**Biaxial strain in the (001) plane required for a given density of Cu3Ag3Sn2 (Pmm2)**

Question: at which biaxial strain in the (001) plane does the density of Cu3Ag3Sn2 (Pmm2) reach 9.52 g/cm³, within 0.01 g/cm³? Calculations with PBEsol in VASP are used to answer it. The available settings are restricted to -1, 0, +1 and +2 %.

The search starts at 0 %, which gives 9.67 g/cm³.

So far the result is too high. It is known that stretching a crystal usually lowers its density. The next setting is therefore +2 %, and it yields 9.52 g/cm³.

This meets the target of 9.52 g/cm³: at +2 % the value is 9.52 g/cm³. The search took two runs.